Finding the biaxial strain in the (001) plane that gives ZnIn2Te4 (I-4) a target in-plane stress

We look for the biaxial strain in the (001) plane that brings the in-plane stress of ZnIn2Te4 (I-4) to -0.33 GPa, with a tolerance of 0.07 GPa. Each run uses PBE+D3 in CP2K. Only the settings -1.6, -0.8, +0.8 and +1.6 % are available for runs.

A first calculation at +0.8 % gives 0.32 GPa. So far the result is too high. We know that more stretching needs more tensile stress. This tells us which side to search, and the next run uses -0.8 %, which gives -0.36 GPa. With this result the search is complete. The interpolated setting for exactly -0.33 GPa is about -0.729 %.